This page tracks a search for the biaxial strain in the (10-10) plane that brings the density of CdS (wurtzite) to 4.969 g/cm³ within 0.006 g/cm³, with each run done in GPAW at the LDA level. The settings open to us are -1, 0, +1 and +2 %, and no runs are possible in between.

A first run at 0 % comes out at 5.052 g/cm³.

Our current value is too high. Physics points the way here: stretching a crystal usually lowers its density. Following that, we moved to +1 % and obtained 5.011 g/cm³.

Fitting a straight line through the two most recent results gives about +2.0 %, and the nearest setting, +2 %, yields 4.971 g/cm³.

This lies within the tolerance of the target, so the search ends here, after three runs.